For SrZn2P2 (P-3m1), the shear strain between [11-20] and [0001] is sought at which the band gap equals 1.504 eV within 0.004 eV. All runs use HSE06@PBE in GPAW. The crystal structures had been relaxed with PBEsol before these calculations. Of all possible settings, only 0, +1.5, +3 and +4.5 % are covered by calculations.

Starting at +4.5 % yields 1.420 eV. Too low a value at the very first setting, which lies at one end of the range, leaves settings on one side only. Of these, +1.5 % is tried next and gives 1.488 eV. Moving further in the same direction, to 0 %, gives 1.505 eV. Here the result is close enough to 1.504 eV to fall within the tolerance, which ends the search.

Listed in order of execution, the runs are as follows.

```
strain (%)  band gap (eV)
4.5                 1.420
1.5                 1.488
0                   1.505
```